# Finding the pressure that gives KBiO2 (R-3m) a chosen band gap

The question is at which pressure the band gap of KBiO2 (R-3m) reaches 0.933 eV, within 0.004 eV. Calculations with WC in Elk 10.4.9 answer it. The crystal structures had been relaxed beforehand with PBE. The permitted settings are 0, 5, 10 and 15 GPa. Runs at other settings are not possible.

At 0 GPa the result is 0.860 eV.

The first setting tried was the outermost one available. The value it produced was too low. Only one direction is left open. The next run uses 10 GPa and returns 0.933 eV.

This lies within the tolerance, and the search ends.